Calculations with r2SCAN in GPAW are used to locate the biaxial strain in the (001) plane at which GaInSe2 (I222) has a volume per atom of 26.28 Å³, within 0.06 Å³. Calculations are available only at 0, +1.2, +2.4 and +3.6 %.

A first calculation at 0 % yields 25.94 Å³.

So far the value is too low. It is known that stretching a crystal usually gives it more volume. The next run accordingly used +1.2 % and obtained 26.32 Å³.

With this result inside the tolerance, the search is complete.